The share of Mo replaced by W giving a formation energy of -0.175 eV/atom ± 0.007 eV/atom for TiMo3Ge8 (Pm) is sought. Runs are made with PBEsol in VASP. Only the settings 0, 33.3, 66.7 and 100 % are available for calculation.

Starting at 33.3 %, a value of -0.221 eV/atom is found. Result too low. A second setting, 0 %, is tested to fix the direction. It gives -0.268 eV/atom.

The last two runs, joined by a straight line, put the target near 66 %. At 66.7 %, the nearest available setting, -0.174 eV/atom is obtained. This falls within the tolerance, so no further settings were tried.